Our question concerns GaInN2 (R3m): what share of Ga replaced by Al brings its density to 6.6 g/cm³, give or take 0.1 g/cm³? To find out, we run PET-OMAD-S calculations in UPET. The set of possible settings is fixed: runs can be made at 0, 33.3, 66.7 and 100 %, but not at any other value.

As a starting point we take 100 %, and the result is 5.5 g/cm³.

Run one took an extreme setting and fell short. Settings on one side are all that is left. Trying 33.3 % gives 6.2 g/cm³.

The last step went in the right direction but not far enough, so we go on to 0 %, which gives 6.6 g/cm³.

Since the value now falls within the tolerance, no further runs are needed, and the search finishes after three runs.